Using VASP 6.6.1 with r2SCAN, we search for the strain along [100] under uniaxial stress that brings the transverse strain of Ta2WMoP4 (Pmm2) to -0.124 % within 0.030 %. The accessible settings are restricted to -1, -0.5, +0.5 and +1 %.

The first run, at -0.5 %, gives 0.133 %. The value is too high. Since a crystal that is stretched in one direction usually shrinks across it, the next setting is +0.5 %, which gives -0.131 %. The result lies within tolerance, so the search stops after two runs.